**Screening of crystals of space group P4/nmm for a target basal-plane product of resistivity and mean free path**

Which of 9 crystals of space group P4/nmm has a basal-plane product of resistivity and mean free path of 7.703 ×10⁻¹⁶ Ω m², within 0.300 ×10⁻¹⁶ Ω m²? The basal-plane product of resistivity and mean free path is calculated with PBE in VASP 6.6.1, one candidate at a time.

The table gives the volume per atom of the candidates, known from earlier calculations.

```
candidate  volume per atom (Å³)
TiCd                     19.228
TaMo                     16.910
ZrCd                     22.218
NiRh                     12.570
CoCu                     11.472
TaW                      17.086
HfCd                     21.814
PdSiGe                   16.765
AlCu                     13.904
```

Earlier results for crystals of space group P4/nmm show that those with a larger volume per atom mostly have a larger basal-plane product of resistivity and mean free path. This guides the choice among the candidates.

The search starts with TaW, which gives 6.970 ×10⁻¹⁶ Ω m².

This is too low, so the next candidate has a larger volume per atom: HfCd, at 21.814 Å³. It gives 14.165 ×10⁻¹⁶ Ω m².

Since the value lies above the target, TiCd is chosen next for its smaller volume per atom of 19.228 Å³. It yields 13.313 ×10⁻¹⁶ Ω m².

No untried candidate has a volume per atom between 17.086 Å³ and 19.228 Å³, the range in which the results and the search rule place the wanted crystal. The search therefore stops without a find. Of the crystals computed, TaW came closest, at 6.970 ×10⁻¹⁶ Ω m².